## Search of crystals of two elements for a set value of minimum direct gap

A minimum direct gap of 3.54 eV, to within 0.10 eV, is sought among 11 crystals of two elements. Each candidate in turn is calculated with AM05 in VASP 6.6.1. For each candidate, the formation energy is already known from previous calculations and is tabulated below.

| candidate | formation energy (eV/atom) |
|---|---|
| NaBr (rock salt) | -1.59 |
| ZnTe (wurtzite) | -0.41 |
| Mg3As2 (P-3m1) | -0.57 |
| GeTe (R3m) | -0.09 |
| SiGe7 (Pmm2) | 0.01 |
| SiGe3 (P-3m1) | 0.02 |
| SiGe (R-3m) | 0.02 |
| TiS2 (Pca2_1) | -1.09 |
| SiGe3 (P-4m2) | 0.02 |
| MgS (NiAs type) | -1.36 |
| RuP2 (Pnnm) | -0.69 |

In earlier results for crystals of two elements, a smaller minimum direct gap was mostly found where the formation energy was higher. This relation, limited to crystals of two elements, is used to select candidates.

The first candidate is GeTe, with a minimum direct gap of 0.56 eV.

Too low, so the search moves to a lower formation energy. NaBr, at -1.59 eV/atom, yields 4.14 eV.

On a straight line through the two latest results, the target corresponds to a formation energy of about -1.34 eV/atom. Among the remaining candidates MgS is nearest, with -1.36 eV/atom. Its value is 3.54 eV.

This is the crystal sought, as its value is close enough to 3.54 eV.